The aim is to find, among 9 crystals of space group Pm, a crystal with a minimum optical phonon frequency of 81.06 cm⁻¹, allowing 4.00 cm⁻¹. Calculations with PET-OMAD-S+D3(BJ) in UPET 0.3.1 are done for one candidate after another.

As a starting point, the following table gives the bulk modulus of each candidate, taken from earlier calculations.

| candidate | bulk modulus (GPa) |
|---|---|
| Mo4Te2Se5S | 69 |
| MgZn2CdSe4 | 58 |
| W2Mo2TeSe7 | 72 |
| Al2In4B2Sb3As5 | 66 |
| ZrSi7C8 | 203 |
| Si7GeC8 | 216 |
| In6SbAs4P | 57 |
| Si7SnC8 | 208 |
| Mo4Te3Se2S3 | 70 |

For crystals of space group Pm, earlier results indicate that the minimum optical phonon frequency is mostly higher where the bulk modulus is higher. This relation helps in choosing which candidate to try.

The first candidate is In6SbAs4P, and its minimum optical phonon frequency comes out as 28.75 cm⁻¹. This is too low, so a crystal with a higher bulk modulus is chosen next: ZrSi7C8, with a bulk modulus of 203 GPa. It gives 109.00 cm⁻¹. Being above the target, this result leads us to W2Mo2TeSe7, which has a lower bulk modulus of 72 GPa. The calculation returns 31.77 cm⁻¹. After three runs, the search closes without finding the crystal it was looking for. Judging from the results and the guiding rule, that crystal should have a bulk modulus somewhere between 72 GPa and 203 GPa, yet no remaining candidate lies in this interval. The nearest value obtained was 109.00 cm⁻¹, for ZrSi7C8.